### Si10GeSn5 (P2): setting the volume per atom by biaxial strain in the (100) plane

The question is which biaxial strain in the (100) plane brings the volume per atom of Si10GeSn5 (P2) to 24.159 Å³, within 0.030 Å³. Calculations with GFN1-xTB in tblite answer it. Runs are possible only at -1, 0, +1 and +2 %.

At 0 %, the first result is 24.367 Å³. So far the result is too high. Since stretching a crystal usually gives it more volume, the next setting is -1 %. It gave 24.154 Å³. This matches the target within the tolerance. The search ends here. Exactly 24.159 Å³ corresponds to about -0.98 %, by interpolation between runs.